**The density of SrO (rock salt) as the share of Sr replaced by Mg is varied**

Using PBE+D3(BJ) in VASP, we searched for the share of Sr replaced by Mg at which SrO (rock salt) has a density of 3.9 g/cm³, within 0.1 g/cm³. Only 0, 25, 50 and 75 % are available as settings for the runs.

At 25 %, the result is 4.6 g/cm³. This is too high. To find the direction, we made a second run at 50 %, which gives 4.3 g/cm³. A straight line through the last two runs reaches the target at about 83 %. The nearest available setting is 75 %, which gives 3.9 g/cm³. This lies within the tolerance, which ends the search after three runs.

The following table gives every run, in the order in which it was carried out.

| share replaced (%) | density (g/cm³) |
|---|---|
| 25 | 4.6 |
| 50 | 4.3 |
| 75 | 3.9 |